We look for the strain along [001] under uniaxial stress that brings the mean nearest-neighbour distance of Al3PN2 (Cmc2_1) to 1.9875 Å within 0.0010 Å, using CHGNet 0.3.0 in the chgnet package. The set of possible settings consists of -4.5, -3, -1.5 and 0 % and nothing in between.

We begin with 0 %. The result is 1.9945 Å. The current result is too high. We use the fact that stretching a crystal usually moves its atoms apart and choose -3 % as the next setting. This run gives 1.9829 Å. The last two runs, joined by a straight line, reach the target near -1.8 %. The run at -1.5 %, the nearest setting, returns 1.9872 Å. The result meets the target 1.9875 Å within the tolerance, and we stop here after three runs.